My aim is a crystal among 11 crystals of space group P-4m2 with a maximum zone-centre phonon frequency without LO shift of 614.9 cm⁻¹, give or take 30.0 cm⁻¹. I run PET-OMat-S calculations in UPET 0.3.1 for one candidate after another. I start from earlier calculations, which give the mean nearest-neighbour distance for every candidate:

| candidate | mean nearest-neighbour distance (Å) |
|---|---|
| Mg2TeS | 2.582 |
| Fe3Co3Pb2C2 | 2.110 |
| SiGeSn2O8 | 1.718 |
| InBP2 | 2.184 |
| GaAlP2 | 2.383 |
| HfMoS4 | 2.497 |
| HgSnS2 | 2.674 |
| TiTaAl3Co3 | 2.626 |
| Fe2Co3Pd3 | 2.582 |
| AlGa7As8 | 2.490 |
| Hf4TiSi2GeO16 | 1.781 |

Among crystals of space group P-4m2, earlier results show that a larger mean nearest-neighbour distance mostly goes with a lower maximum zone-centre phonon frequency without LO shift. I let this guide which candidate to try.

1. First I calculated TiTaAl3Co3, and the maximum zone-centre phonon frequency without LO shift is 389.7 cm⁻¹.
2. The value is below the target. I therefore chose GaAlP2, with its smaller mean nearest-neighbour distance of 2.383 Å, and got 424.2 cm⁻¹.
3. Since the result is too low, I moved to Fe3Co3Pb2C2, whose mean nearest-neighbour distance is smaller at 2.110 Å. The result is 647.1 cm⁻¹.
4. From a linear estimate over the last two runs, the mean nearest-neighbour distance should be about 2.149 Å. The closest remaining candidate is InBP2 at 2.184 Å, which gives 617.8 cm⁻¹.

This is the crystal I was looking for, so the search ends after four runs.